## NaAu2Br2Cl (P3m1): finding the pressure that gives a chosen density

For NaAu2Br2Cl (P3m1), the density depends on the pressure. Runs with PBE in Quantum ESPRESSO 7.5 are used to find where it equals 7.017 g/cm³, within 0.020 g/cm³. The available runs are limited to 0, 0.5, 1 and 2 GPa.

The search starts at 0 GPa, where the value is 6.899 g/cm³. The current value is too low. Since pressure raises the density, the setting should move accordingly. The next run uses 0.5 GPa. Its value is 7.019 g/cm³. This lies within the tolerance. The search ends here.